Which of 13 rhodium vacancies in crystals that contain rhodium has a defect formation energy of 2.869 eV, within 0.100 eV? The defect formation energy is calculated with PET-OMat-S in UPET, one candidate at a time. The table lists the maximum shift of a host atom of each candidate from earlier calculations.

| candidate | crystal structure | defect | max. shift of a host atom (Å) |
|---|---|---|---|
| LiAl2Rh | I4/mmm | Rh vacancy, +2% biaxial strain in the (001) plane, cell of 31 atoms | 0.04 |
| Al5Rh4Ir | P4/m | Rh vacancy, cell of 29 atoms | 0.11 |
| Al3Rh | Cu3Au type | Rh vacancy, cell of 31 atoms | 0.02 |
| RhB | NiAs type | Rh vacancy, cell of 31 atoms | 0.17 |
| RhSi | P2_13 | Rh vacancy, cell of 31 atoms | 0.17 |
| CaRh2 | cubic Laves | Rh vacancy, cell of 23 atoms | 0.09 |
| Nb3Rh | Pm-3n | Rh vacancy, cell of 31 atoms | 0.01 |
| BaRh2 | cubic Laves | Rh vacancy, cell of 23 atoms | 0.19 |
| TiMnRh2 | Heusler | Rh vacancy, cell of 31 atoms | 0.08 |
| Ti2Al2RhRu3 | I-4m2 | Rh vacancy, cell of 31 atoms | 0.07 |
| Li4RhH4 | I4/m | Rh vacancy, cell of 35 atoms | 0.38 |
| CoRh | WC type | Rh vacancy, +2% biaxial strain in the (0001) plane, cell of 35 atoms | 0.05 |
| CuRh2Se4 | spinel | Rh vacancy, cell of 27 atoms | 0.16 |

The choice is guided by earlier results. For rhodium vacancies in crystals that contain rhodium, a larger maximum shift of a host atom mostly means a lower defect formation energy.

1. We start with the Rh vacancy in CaRh2, which gives 0.858 eV.
2. Below target. We move to a smaller maximum shift of a host atom and calculate the Rh vacancy in Nb3Rh, at 0.01 Å. This gives 4.100 eV.
3. A straight line through the two latest results hits the target at a maximum shift of a host atom of roughly 0.04 Å. The best match left is the Rh vacancy in LiAl2Rh with 0.04 Å. Its value is 2.869 eV.

Its result lies within the tolerance of the target value, 2.869 eV. This crystal is the one sought.